**A crystal with a wanted Debye temperature among crystals of space group Pm-3m**

Using the unnamed code and HSE06, the Debye temperature of 10 crystals of space group Pm-3m is calculated candidate by candidate until one reaches 246.6 K within 20.0 K. The candidates, with their known mean atomic mass, are:

| candidate | mean atomic mass (u) |
|---|---|
| Y3MgO | 61.4 |
| Ti3AlC | 36.5 |
| Y3AlO | 61.9 |
| Y3InO | 79.5 |
| CdPb3S4 | 107.8 |
| Y3GaO | 70.5 |
| La3InO | 109.5 |
| Cd3PbSe4 | 107.5 |
| Al3InSe4 | 64.0 |
| TaV3C4 | 47.7 |

To guide the choice, we use a trend from earlier results for crystals of space group Pm-3m: those with a higher mean atomic mass mostly have a lower Debye temperature.

For Y3InO, the first candidate, the result is 336.6 K. To bring the value down, Cd3PbSe4 is calculated (mean atomic mass 107.5 u, higher): 228.9 K. Since this crystal meets the target, the search is complete after two runs.